## Search of crystals of space group I-42d that contain tellurium for a set value of Grüneisen parameter

The aim is to find which of 13 crystals of space group I-42d that contain tellurium has a Grüneisen parameter of 1.090, to within 0.020. The Grüneisen parameter is calculated with PBEsol in VASP, one candidate at a time. The table below gives the formation energy of each candidate, taken from earlier calculations.

| candidate | formation energy (eV/atom) |
|---|---|
| Be2TeSe | −0.551 |
| InCuTe2 | −0.225 |
| LiInTe2 | −0.577 |
| Cd2TeSe | −0.463 |
| AlCuTe2 | −0.293 |
| AlAgTe2 | −0.295 |
| GaAgTe2 | −0.227 |
| CuBTe2 | 0.151 |
| LiAlTe2 | −0.664 |
| Mg2TeSe | −1.010 |
| LiGaTe2 | −0.579 |
| GaCuTe2 | −0.239 |
| Mg2TeS | −1.095 |

For crystals of space group I-42d that contain tellurium, previous results indicate that the formation energy and the Grüneisen parameter tend to rise together, a higher formation energy mostly accompanying a larger Grüneisen parameter. The next candidate is chosen with this in mind. For LiInTe2, the first candidate, the Grüneisen parameter comes out at 0.497. Since the result falls short of the target, CuBTe2 is chosen next for its higher formation energy of 0.151 eV/atom. Its value is 1.095. This is the crystal sought, as its value is close enough to 1.090.